I want to know at which share of Cu replaced by Li the lattice parameter c of Cu2AuSn (Amm2) reaches 9.7430 Å, within 0.0200 Å. I answer this with r2SCAN calculations in VASP 6.6.1. The available runs cover 0, 6.25, 12.5 and 25 % and nothing in between.

At 6.25 % the result is 10.0443 Å.

The result lies above the target. I do not yet know which way to go, so I try 25 %, which gives 9.7508 Å.

At 25 % I get 9.7508 Å, which meets the target of 9.7430 Å. In total I made two runs.